The question addressed by these PET-OMat-S calculations in UPET 0.3.1 is at which strain along [11-20] under uniaxial stress the transverse strain of ZnCoTe2 (P-3m1) equals -0.6 %, within a tolerance of 0.1 %. Only the settings -1.5, -0.75, +0.75 and +1.5 % were available for the runs.

We start at -0.75 %, where the calculation yields 0.4 %.

At this point the result is too high. It is known that a crystal that is stretched in one direction usually shrinks across it. This points the search toward +1.5 %, where the value is -0.5 %. That value is close enough to the target of -0.6 %, and no further runs are needed.